Among 11 crystals of space group Pmmn, we looked for one with a density of 5.57 g/cm³, allowing 0.50 g/cm³, and evaluated the candidates one by one with PBEsol in VASP.

The table gives the known mean atomic mass of every candidate.

| candidate | mean atomic mass (u) |
|---|---|
| K3AuGe4 | 75.6 |
| Nb2Se5 | 83.0 |
| V2Se5 | 71.0 |
| GaSbP2 | 63.4 |
| AlNi3 | 50.8 |
| CuPt | 129.3 |
| Au3Pd3Ir4 | 167.9 |
| Ag2AuSn | 132.9 |
| NiAg2Sn | 98.3 |
| NbVN2 | 43.0 |
| Ta2Se5 | 108.1 |

For crystals of space group Pmmn, earlier results show a higher density mostly where the mean atomic mass is higher, so this trend guides the search.

We started with NiAg2Sn, which gives 10.12 g/cm³. The value is above the target, and the next candidate therefore has a lower mean atomic mass. For GaSbP2, with 63.4 u, the result is 5.56 g/cm³. The target, 5.57 g/cm³, is thus matched within the tolerance, and the search ends with this crystal after two runs.